The target was an effective electron mass of 0.616 mₑ, within 0.020 mₑ. The candidates were 9 crystals of space group I-4m2. I calculated one at a time, with WC in FLEUR. All crystal structures come from an earlier relaxation with PBEsol. Here is the band gap of each candidate from earlier calculations.

| candidate | band gap (eV) |
|---|---|
| YSc2InN4 | 0.70 |
| AlGa2SbP2 | 0.45 |
| KNaPdH4 | 2.31 |
| Ga3SbP2 | 0.41 |
| AlGa2Sb2P | 0.42 |
| AlGa2As2P | 1.22 |
| AlB2PN2 | 0.87 |
| ZnCd2Te2Se | 0.52 |
| Sc2AlN3 | 2.03 |

Earlier results help here. For crystals of space group I-4m2, those with a larger band gap mostly show a larger effective electron mass. So the band gap guides the search.

The first run was for AlGa2Sb2P. It gave an effective electron mass of 0.176 mₑ. That is too low, so I picked a crystal with a larger band gap: KNaPdH4, at 2.31 eV. It gave 0.619 mₑ. This one fits, so I stopped here.